The aim was to find the strain along [001] under uniaxial stress at which the density of SrTe (rock salt) reached 4.765 g/cm³, within 0.007 g/cm³. This was answered with SevenNet-0 calculations in SevenNet 0.13.0. Runs were possible only at the following settings: -2.4, -1.2, 0, +1.2 and +2.4 %.

A first run at 0 % gave 4.694 g/cm³. The next setting, -1.2 %, was chosen on the side indicated by the fact that stretching a crystal usually lowers its density, as the value so far was too low. It gave 4.729 g/cm³. From the last two runs, a linear estimate pointed to about -2.4 %. At -2.4 %, the nearest setting available, the result was 4.763 g/cm³. The value lay within the tolerance, which ended the search.